Using PBEsol in VASP, we calculate the Grüneisen parameter of NiSi2 (fluorite) at several values of the share of Si replaced by Ge until it reaches 1.68, within 0.01. Here the available settings are 0, 37.5, 50, 75 and 100 %, and results exist for no others.

The first run, at 100 %, gives 1.95. We started at one end of the available settings, and the value there is too high. Only the settings on the opposite side can help, so the next run uses 75 % and yields 1.86.

A straight line through the last two runs reaches the target at about 25 %. The nearest available setting is 37.5 %, which gives 1.73. The last step went the right way but not far enough, so the next run is at 0 %, further on. It gives 1.68. Since this lies within the tolerance of the target value, we stop here, having made four runs in total.

The following table gathers the runs from the steps above, kept in the sequence in which they were made.

| share replaced (%) | Grüneisen parameter at 300 K |
|---|---|
| 100 | 1.95 |
| 75 | 1.86 |
| 37.5 | 1.73 |
| 0 | 1.68 |